The target here is a volume per atom of 12.68 Å³ for Si2GeC2 (R3m), accepted within 0.04 Å³. Runs at different values of the pressure are calculated with rev-vdW-DF2 in VASP until one meets it. The set of settings for which runs can be carried out is fixed to 0, 1.5, 3, 4.5 and 6 GPa.

At 0 GPa, the first calculation gives 13.02 Å³. The next setting follows from the fact that pressure lowers the volume per atom. Since the value so far is too high, the run is made at 1.5 GPa, and the result is 12.70 Å³. This result is within the tolerance, so the search ends here.